Using PBE+D3(BJ) in VASP, we search for the pressure that brings the lattice parameter a of GaInSeS (P-6m2) to 3.707 Å, accepting any result within 0.007 Å. The setup allows runs at 0, 2, 4 and 6 GPa only, and nothing in between.

Our first calculation was done at 0 GPa. It gives 3.803 Å.
Our current value was too high. Physics helps here: pressure usually shortens the lattice parameters. That fixes the side of the next setting, 4 GPa, and the run there gave 3.709 Å.
This result is inside the tolerance, so the search is complete.